Goal: which of 8 films with (010) faces that contain silicon has a work function of 3.509 eV, within 0.030 eV? Work function calculated one candidate at a time, with r2SCAN in GPAW 26.7.0. Below is the mean nearest-neighbour distance for every candidate, taken from earlier calculations.

\begin{tabular}{lrrr}
\hline
candidate & crystal structure & film & mean nearest-neighbour distance (Å) \\
\hline
TiSi(010) & Cmmm & 8.2 Å & 2.640 \\
Mo2Si3Ge(010) & Amm2 & 4.6 Å & 2.516 \\
W2Si3Ge(010) & Amm2 & 4.6 Å & 2.536 \\
MoSiGe(010) & Fdd2 & 6.6 Å & 2.522 \\
Si2GeC5(010) & Cm & 4.5 Å & 1.645 \\
NiSi(010) & Pmmn & 6.5 Å & 2.296 \\
WMoSi4(010) & Cmmm & 11.7 Å & 2.545 \\
WMoSi3Ge(010) & Amm2 & 9.1 Å & 2.532 \\
\hline
\end{tabular}

For films with (010) faces that contain silicon, a larger mean nearest-neighbour distance mostly goes with a smaller work function. That is from earlier results. We use it to pick the next candidate.

Began with NiSi(010), which gives 4.905 eV. Over target, so larger mean nearest-neighbour distance next. Candidate TiSi(010), mean nearest-neighbour distance 2.640 Å. Result: 3.523 eV. The crystal we looked for is found. The search ends.